This entry tracks a search over strain along [001] under uniaxial stress for AlF3 (ReO3 type). The target is a minimum direct gap of 9.40 eV within 0.03 eV, and each run uses SCAN in GPAW 26.7.0. Runs can be done at -1.5, 0, +1.5 and +3 % only.

Run 1, at +3 %, comes out at 9.08 eV. With the starting run at the edge of the range and its value too low, all remaining candidates lie on one side. Result for 0 %: 9.46 eV. The target lies between the results at 0 % and +3 %, so the next run is at +1.5 %, between the two. It gives 9.29 eV. No setting meets the tolerance. 0 % and +1.5 % are neighbours and bracket 9.40 eV, yet both miss. The nearer one is 0 %, with 9.46 eV. Linear interpolation puts the target at roughly +0.5 %.